Selection of a crystal by mean nearest-neighbour distance from crystals that contain lanthanum

Which of 11 crystals that contain lanthanum comes to a mean nearest-neighbour distance of 2.719 Å, within 0.040 Å, was determined through successive PBE calculations in CP2K, one candidate per run. The candidates are listed below together with their known mean atomic masses.

```
candidate     structure  mean atomic mass (u)
KLaZnH6            P3m1                  27.7
LaNi2As2         P4/nmm                  81.2
La4C2N5            C2/m                  59.1
LaYRu4Sb4          C2/m                 111.9
LaPd2Ge2         I4/mmm                  99.4
LaSc2S4Br        P4/mmm                  54.6
KLaZrTiO6          P2/m                  41.3
LaCo2Si            R-3m                  71.2
LaRuSi           P4/nmm                  89.4
LaAl3          P6_3/mmc                  55.0
Cs2LaYZn2Te6       C2/m                 115.8
```

The choice was guided by earlier results for crystals that contain lanthanum, in which a higher mean atomic mass usually accompanied a larger mean nearest-neighbour distance.

The search begins with Cs2LaYZn2Te6, which gives 2.990 Å. The result lies above the target, and the search moves to a lower mean atomic mass. For LaRuSi (89.4 u) the calculation yields 2.669 Å. From the last two results, a linear estimate points to a mean atomic mass of about 93.5 u. Among the crystals not yet calculated, LaPd2Ge2 lies nearest, at 99.4 u, and gives 2.721 Å. Its result meets the target of 2.719 Å within the tolerance, which identifies it as the crystal sought.